The task is to determine the biaxial strain in the (0001) plane that brings the mean nearest-neighbour distance of V2PtSnSe8 (P3m1) to 2.5794 Å ± 0.0020 Å, by calculations with rev-vdW-DF2 in VASP 6.6.1. The accessible settings are limited to -2, -1, 0, +1 and +2 %.

The search begins at 0 %, which gives 2.5724 Å. So far the result is too low. It is known that stretching a crystal usually moves its atoms apart. The search therefore moves to +2 %, which gives 2.5880 Å. A linear estimate from the last two results puts the target near +0.9 %. The closest setting available, +1 %, gives 2.5801 Å. With the target at 2.5794 Å, the result falls within the tolerance. The search therefore stops.